Among 12 crystals that contain boron, we look for one with a Young's modulus of 282.1 GPa, within 9.0 GPa, calculating each candidate separately with PET-OMat-S in UPET 0.3.1.

The table lists the volume per atom of each candidate, taken from earlier calculations.

| candidate | structure | volume per atom (Å³) |
|---|---|---|
| FeCo2PdB4 | Pm | 8.462 |
| Ga2InB3N6 | P3m1 | 9.388 |
| ZrAg3B2 | P6/mmm | 14.679 |
| Al4GaBN6 | P3m1 | 10.080 |
| WB4 | Immm | 8.589 |
| Na3BSeS2 | C2/c | 22.602 |
| In3BP4 | Pm | 22.136 |
| B6As2PN3 | P31m | 9.508 |
| ScFe3B2 | P6/mmm | 10.588 |
| Al4B4P3N5 | Pm | 10.077 |
| FePt3B4 | Pm | 10.248 |
| In4BSb5 | Cm | 32.094 |

Within crystals that contain boron, those with a larger volume per atom have mostly shown a lower Young's modulus in earlier results, and this guides the search.

First in line is FePt3B4, with a calculated value of 146.5 GPa. The value falls short of the target, so the next choice is FeCo2PdB4, whose volume per atom is smaller at 8.462 Å³. Its result is 280.2 GPa. This crystal meets the target within the tolerance, which ends the search after two runs.